For Sc2GeTe2Se2 (I-4m2), the share of Sc replaced by Sb is varied until the mean nearest-neighbour distance comes within 0.007 Å of 2.874 Å. All runs use PBE in CP2K 2026.2. The choice of setting is limited to 0, 25, 50, 75 and 100 %.

The first calculation is done at 25 %. It gives 2.821 Å. The value lies below the target. A second point is needed. At 50 %, the result is 2.843 Å. The last two points, joined by a straight line, meet the target at about 85 %. The closest setting on offer is 75 %. There the value is 2.875 Å. The search ends here, after three runs. The result is within the tolerance.